### Screening films with (001) faces for a target band gap

Using r2SCAN in VASP, we calculate the band gap of 13 films with (001) faces one by one until one reaches 3.47 eV within 0.20 eV.

From earlier calculations, the mean nearest-neighbour distance of each candidate is known:

| candidate | crystal structure | film | mean nearest-neighbour distance (Å) |
|---|---|---|---|
| NaBrO3(001) | P2_13 | 10.0 Å | 1.801 |
| BaPtGe(001) | P2_13 | 6.7 Å | 2.614 |
| YVO4(001) | I4_1/a | 5.6 Å | 1.805 |
| IrSi(001) | P2_13 | 7.1 Å | 2.418 |
| NiB(001) | Cmcm | 10.4 Å | 1.928 |
| PtO2(001) | Pnnm | 7.9 Å | 1.961 |
| Al(001) | fcc | 4.0 Å | 2.821 |
| ZrTiO4(001) | P2_1 | 15.3 Å | 1.946 |
| TiGeO4(001) | P2_1/c | 9.8 Å | 1.842 |
| SiGeO4(001) | P2_1 | 14.1 Å | 1.640 |
| YN(001) | rock salt | 7.3 Å | 2.373 |
| MgF2(001) | Pa-3 | 9.9 Å | 1.953 |
| TaFeO4(001) | P2_1/c | 5.1 Å | 1.877 |

Earlier work on films with (001) faces shows the band gap mostly falling as the mean nearest-neighbour distance rises, so candidates with a larger mean nearest-neighbour distance are expected to have a smaller band gap. The search starts with ZrTiO4(001) and yields 2.87 eV. The value falls short, so we move to TiGeO4(001), with a smaller mean nearest-neighbour distance of 1.842 Å. It returns 2.41 eV. TiGeO4(001) breaks the rule of thumb, since its result moves away from the target. Other factors besides the mean nearest-neighbour distance matter, so the search continues. Since the value lies below the target, we choose a smaller mean nearest-neighbour distance and calculate NaBrO3(001) (1.801 Å), which gives 4.96 eV. Too high. The next candidate, YVO4(001), has a larger mean nearest-neighbour distance (1.805 Å) and yields 3.51 eV. It is the crystal the search is after, so no further candidate is checked.